# A search among crystals that contain aluminium for a given band gap

The goal was to identify which of 10 crystals that contain aluminium has a band gap of 4.8 eV to within 0.2 eV. For this purpose, the band gap was calculated with PBE0@PBE in GPAW, one candidate after another. Prior to these calculations, the crystal structures were relaxed with PBEsol.

The table below gives the known mean atomic mass for every candidate.

```json
[
  {"candidate": "Al3Ga3In2N8", "structure": "Pm", "mean atomic mass (u)": 39.5},
  {"candidate": "AlGa4InAs6", "structure": "Cm", "mean atomic mass (u)": 72.5},
  {"candidate": "SrZrAl2O6", "structure": "P4/mmm", "mean atomic mass (u)": 32.9},
  {"candidate": "AlGaIn2As3P", "structure": "Cm", "mean atomic mass (u)": 72.8},
  {"candidate": "AlInO3", "structure": "R3c", "mean atomic mass (u)": 38.0},
  {"candidate": "AlGa3In2P6", "structure": "P3m1", "mean atomic mass (u)": 54.3},
  {"candidate": "Al3In2As5", "structure": "Imm2", "mean atomic mass (u)": 68.5},
  {"candidate": "MgHfAl4N6", "structure": "Cm", "mean atomic mass (u)": 32.9},
  {"candidate": "InAlN2", "structure": "R-3m", "mean atomic mass (u)": 42.5},
  {"candidate": "AlGa3O6", "structure": "R3", "mean atomic mass (u)": 33.2}
]
```

Among crystals that contain aluminium, earlier results indicate that a higher mean atomic mass is mostly accompanied by a smaller band gap. This relation was used to select the next candidate. The first candidate, AlGa3O6, gives a band gap of 5.9 eV. As the value lies above the target, the search continued with Al3Ga3In2N8, which has a higher mean atomic mass of 39.5 u and gives 3.3 eV. A straight line through the last two results puts the target at a mean atomic mass of about 35.9 u. Of those left, AlInO3 comes nearest (38.0 u), and it gives 4.8 eV. This candidate is accordingly the crystal in question, which brought the search to an end.